Here the aim is to find, among 17 crystals that contain hafnium, one with a formation energy of −2.942 eV/atom, within 0.100 eV/atom. The calculations use PBE in VASP and cover one candidate at a time.

Earlier calculations give the mean nearest-neighbour distance for every candidate. They are listed below.

| candidate | structure | mean nearest-neighbour distance (Å) |
|---|---|---|
| HfCoO3 | R-3 | 2.0448 |
| Hf2Ni2Sn | P4/mbm | 2.6415 |
| Sr2CaHf2O7 | I4mm | 2.1719 |
| Hf3TaFe8 | P3m1 | 2.5727 |
| HfPbO3 | cubic perovskite | 2.2483 |
| Ba2SrHfTi2O9 | P3m1 | 2.1499 |
| Hf8Al2C3N3 | P3m1 | 2.3549 |
| YHf2V | Pmm2 | 3.0298 |
| Hf4Co4Si7 | I4/mmm | 2.4693 |
| Zr2HfC3 | P-3m1 | 2.3403 |
| HfTiSi2 | Pmmn | 2.6221 |
| Hf3Ti5Si8 | Pm | 2.5203 |
| Hf2TiNbN4 | Pmn2_1 | 2.1961 |
| SrCaHfAlO6 | F-43m | 2.0939 |
| LiHf2AlO6 | Pmm2 | 1.9757 |
| Hf2SN2 | P-3m1 | 2.2574 |
| Li5HfP3 | C2/c | 2.5275 |

Earlier results for crystals that contain hafnium show that those with a larger mean nearest-neighbour distance mostly have a higher formation energy. This guides the choice. Hf2SN2 is the first candidate. Its formation energy is −1.759 eV/atom. This lies above the target. A crystal with a smaller mean nearest-neighbour distance is tried next: LiHf2AlO6, at 1.9757 Å. The result is −2.902 eV/atom. That matches the target. No further crystal needs to be checked.